The question was at which biaxial strain in the (0001) plane the mean nearest-neighbour distance of ReWMo2S8 (P3m1) reaches 2.417 Å, to within 0.001 Å. I've tried to answer it with PBE+D3(BJ) calculations in GPAW. We can run at 0, +1.2, +2.4 and +3.6 %, but not at anything in between or beyond those.

At 0 %, the starting point, the result was 2.400 Å. Because stretching a crystal usually moves its atoms apart, a value that is too low tells you which side of the range to search. I therefore went to +1.2 % and got 2.405 Å. Drawing a straight line through the last two results gives about +4.1 % for the target. The closest setting I could use was +3.6 %, and there the result was 2.417 Å. That falls within the tolerance, so no further runs were needed.